Minimum direct gap as a criterion for choosing among crystals that contain indium

For 15 crystals that contain indium, the minimum direct gap is not yet known. The crystal that reaches 1.246 eV, within 0.080 eV, is located by calculating the candidates successively with revPBE in SIESTA 5.4.2. Before these calculations, the structures were relaxed with a different method, PBEsol. Each candidate is listed below with its mean atomic mass, a quantity already known:

| candidate | mean atomic mass (u) |
|---|---|
| ScAl4InN6 (Cm) | 29 |
| Al2GaIn3As3P3 (Cm) | 65 |
| Sc2GaIn2N5 (R3m) | 46 |
| AlIn2N3 (P-3m1) | 50 |
| Sc4InN5 (C2/m) | 36 |
| Ga4InBN6 (Cm) | 41 |
| AlInCd3O6 (R3m) | 52 |
| InHO2 (Pmn2_1) | 37 |
| Ga4In2AsP5 (Cm) | 62 |
| InCuC2O6 (R-3) | 30 |
| ScAlInN3 (P3m1) | 38 |
| Y2Sc2InN5 (Cm) | 45 |
| ZnIn2Se4 (Aem2) | 87 |
| AlIn3Sb4 (R3m) | 107 |
| Zn3AlInO6 (R3m) | 39 |

Within crystals that contain indium, earlier calculations show that a smaller minimum direct gap mostly accompanies a higher mean atomic mass. Candidates are chosen with this in mind. AlInCd3O6 is calculated first and gives 0.164 eV. Since the value is too low, ScAl4InN6 is calculated next, its mean atomic mass (29 u) being lower. The result is 3.145 eV. A straight line through the preceding two results points to a mean atomic mass of about 44 u. The candidate nearest this value is Y2Sc2InN5 (45 u), for which 1.492 eV is obtained. According to a linear estimate, a mean atomic mass of approximately 47 u should meet the target. The nearest of the remaining crystals is Sc2GaIn2N5, whose mean atomic mass is 46 u, and the calculation gives 1.530 eV. The calculation for Sc2GaIn2N5 does not follow the rule of thumb, as the result moves away from the target. Other factors besides the mean atomic mass are evidently involved, and further candidates are considered. A higher mean atomic mass is called for, as the last value was too high. For AlIn2N3, with a mean atomic mass of 50 u, the calculation gives 1.273 eV. This value agrees with the target of 1.246 eV within the tolerance, so this crystal is the one sought.